The question is which biaxial strain in the (001) plane brings the volume per atom of FeNiB2 (I-4m2) to 7.87 Å³, within 0.02 Å³. Each run uses PET-OMat-S in UPET. The search is limited to runs at -3.6, -2.4, -1.2 and 0 %.

A first calculation at −2.4 % yields 7.76 Å³. The current value is too low. As stretching a crystal usually gives it more volume, the search steps to −1.2 % and obtains 7.86 Å³. This is within tolerance of the target, 7.87 Å³, and the search ends after two runs.